At what biaxial strain in the (100) plane does the volume per atom of PbS2 (I4/mcm) come to 23.391 Å³, to within 0.020 Å³? I looked for it with SCAN, run in VASP. I can only run it at -1, -0.5, 0, +0.5 and +1 %.

Starting at 0 %, I got 23.484 Å³. The current value is too high. The relevant fact here is that stretching a crystal usually gives it more volume. Following it, the next setting is −0.5 %. That run gives 23.385 Å³. That result meets the target within the tolerance. No further runs are needed. An interpolation between the runs places exactly 23.391 Å³ near −0.470 %.